The question is which biaxial strain in the (001) plane brings the minimum direct gap of H2O (I4_1/amd) to 5.607 eV, within 0.005 eV. Each run uses PBE+D3(BJ) in VASP. Runs can be made at -1, -0.5, 0, +0.5 and +1 % and at no other settings.

A first calculation at 0 % yields 5.635 eV.
That is too high, and one run does not show which way to go. A second run at -0.5 % gives 5.663 eV.
The last two runs, joined by a straight line, point to about +0.50 %. +0.5 % is the closest available and gives 5.609 eV.
That meets the target of 5.607 eV within tolerance. The search stops here, after three runs.